We seek the pressure at which NbS (NiAs type) has a Fermi velocity of 5.27 ×10⁵ m/s, within 0.01 ×10⁵ m/s. The calculations use PBEsol in ABINIT. The search is limited to the settings 0, 2.5, 5 and 7.5 GPa.

The first run is at 0 GPa. It gives 5.22 ×10⁵ m/s.

An extreme setting was tried first. The value there is too low. Only one direction is left open. Setting 2.5 GPa is run next. It yields 5.27 ×10⁵ m/s. This is close enough. The search is complete after two runs.